9 films with (010) faces that contain molybdenum are candidates. Goal: work function 4.67 eV within 0.04 eV. The work function of each is computed in turn with PBEsol in Quantum ESPRESSO.

Previously calculated mean nearest-neighbour distances of the candidates are as follows.

```
candidate	crystal structure	film	mean nearest-neighbour distance (Å)
MoP4(010)	C2/c	11.1 Å	2.2390
NbW2Mo2(010)	Fmm2	9.0 Å	2.6802
Mo2Si3Ge(010)	Amm2	4.6 Å	2.5161
TaWMo(010)	Fmm2	4.5 Å	2.5989
TiMo2(010)	P2_1/m	8.8 Å	2.5996
W2Mo(010)	Fmmm	11.1 Å	2.6666
Hf2TiMoC4(010)	C2/m	6.3 Å	2.0633
Li2VMoO4(010)	C2/m	5.5 Å	1.9213
TiMo3N2(010)	Imm2	6.3 Å	2.0329
```

Among films with (010) faces that contain molybdenum, a larger mean nearest-neighbour distance mostly goes with a larger work function, according to earlier results. The search uses this.

Starting with Hf2TiMoC4(010), the calculation gives 3.76 eV.

That is too low. Next comes a crystal with a larger mean nearest-neighbour distance: TaWMo(010), at 2.5989 Å. It gives 4.67 eV.

This crystal is the one sought. Search complete.